### Finding a target change in volume per atom among point defects in crystals that contain oxygen

Using r2SCAN0 in the unnamed plane-wave code, we calculate the change in volume per atom of candidates from a set of 16 point defects in crystals that contain oxygen, one at a time, until one lies within 0.20 % of -1.64 %.

Earlier calculations give the distance to the site's neighbours for each of the candidates, as listed below.

\begin{tabular}{lrrr}
\hline
candidate & crystal structure & defect & mean distance to neighbours (Å) \\
\hline
Sc2O3 & C2/m & Se-doped, cell of 45 atoms & 2.5005 \\
Ba3V2O8 & R-3m & 12.5\% P & 2.2478 \\
GeO2 & P4\_2/mnm & Rh-doped, cell of 48 atoms & 1.9358 \\
YGaO3 & Pnma & Al-doped, cell of 40 atoms & 1.9179 \\
Ta2VO6 & P4\_2/mnm & Nb-doped, cell of 36 atoms & 1.9769 \\
Ba3SrTa2O9 & P6\_3/m & Se-doped, cell of 30 atoms & 2.7955 \\
ZnGa2O4 & spinel & Cd-doped, cell of 56 atoms & 2.0986 \\
LaGaS2O & Pbcm & P-doped, cell of 40 atoms & 2.2526 \\
CaNi4O8 & R-3m & S-doped, cell of 26 atoms & 2.1641 \\
ZnSnO3 & R-3 & Se-doped, cell of 40 atoms & 2.4691 \\
Na3InP2O8 & C2/m & Sn-doped, cell of 56 atoms & 1.9155 \\
InGaZnO4 & R3m & Cr-doped, cell of 28 atoms & 2.0369 \\
Bi2SiO5 & Cmc2\_1 & Ge-doped, cell of 32 atoms & 1.7339 \\
NbGaO4 & C2/m & Se-doped, cell of 36 atoms & 2.3508 \\
Ga2O3 & C2/m & Be-doped, cell of 40 atoms & 1.6886 \\
Ca2PtO4 & Pbam & N-doped, cell of 28 atoms & 1.9883 \\
\hline
\end{tabular}

For point defects in crystals that contain oxygen, earlier results suggest that the distance to the site's neighbours and the change in volume per atom rise together: a larger distance to the site's neighbours mostly means a larger change in volume per atom. The choice of candidate follows this rule.

Our first candidate, S-doped CaNi4O8, gives a change in volume per atom of 1.58 %. Too high. We pick Rh-doped GeO2, whose distance to the site's neighbours is smaller at 1.9358 Å, and obtain 0.78 %. The value is above the target, so we go to a smaller distance to the site's neighbours. Ge-doped Bi2SiO5, with 1.7339 Å, gives 1.71 %. The result for Ge-doped Bi2SiO5 breaks the rule of thumb, a reminder that the distance to the site's neighbours is not the only factor. The search continues. Since the result is too high, the next candidate should have a smaller distance to the site's neighbours. We take Be-doped Ga2O3 (1.6886 Å) and get -1.50 %. This crystal meets the target of -1.64 % within the tolerance, so we stop after four runs.